Which pressure gives MgGeO3 (R-3) the band gap I want

Goal: a band gap of 4.30 eV for MgGeO3 (R-3), within 0.03 eV, by adjusting the pressure. Calculations: BLYP, SIESTA 5.4.2. Structure relaxation was done earlier with PBEsol, and I kept those structures here. I have 0, 4, 8 and 12 GPa to choose from when setting up runs, and nothing in between.

I began with 0 GPa and got 3.89 eV. Since the starting setting was already an extreme one and the result was too low, I could only move in one direction. The next run, with 4 GPa, gives 4.09 eV. The linear estimate from the last two points is about 8.2 GPa. I ran the closest available setting, 8 GPa, and got 4.29 eV. This lies within the tolerance, which ends the search after three runs.